Target lattice parameter b of AlGa3In2As6 (C2) and the corresponding share of As replaced by P

For AlGa3In2As6 (C2), the share of As replaced by P that brings the lattice parameter b to 16.7540 Å within 0.0300 Å was sought through calculations with PET-MAD-S 1.6+D3(BJ) in UPET 0.3.1. Results can be obtained at 0, 16.7, 50, 83.3 and 100 %, and at no other settings.

Initially, a value of 16.6523 Å was obtained at 100 %.

With the first run placed at the end of the range and its value found to be too low, the settings on one side were excluded. The calculation at 83.3 % followed and gave 16.7586 Å. The target of 16.7540 Å was thus met within the tolerance, and no further runs were made.